Goal: find which of 12 crystals of three elements has a maximum zone-centre phonon frequency without LO shift of 321.6 cm⁻¹, within 30.0 cm⁻¹. We calculate the maximum zone-centre phonon frequency without LO shift one candidate at a time with PET-OMat-S in UPET.

The table lists the volume per atom of every candidate, taken from earlier calculations.

```
candidate	volume per atom (Å³)
Be4CdSe5 (I-4m2)	19.5
HfPtGe (half-Heusler)	19.6
MgZn3Se4 (P3m1)	24.4
Si4SnC5 (I-4)	11.5
ThPtPb (P-62m)	24.9
YSc3N (Pm-3m)	20.1
HfCrN2 (Pmm2)	10.0
CaTiGa4 (P6/mmm)	18.9
W2SO9 (Cmmm)	13.7
LaCoPb2 (Cmcm)	25.9
PdMoSi (half-Heusler)	17.2
Si4GeC5 (P3m1)	10.8
```

Among crystals of three elements, a larger volume per atom mostly goes with a lower maximum zone-centre phonon frequency without LO shift, according to earlier results. The search uses this to pick candidates.

We begin the search at LaCoPb2, which yields 222.4 cm⁻¹. Below target, so a smaller volume per atom is next: MgZn3Se4 (24.4 Å³) gives 307.4 cm⁻¹. This is the crystal we want, and the search ends.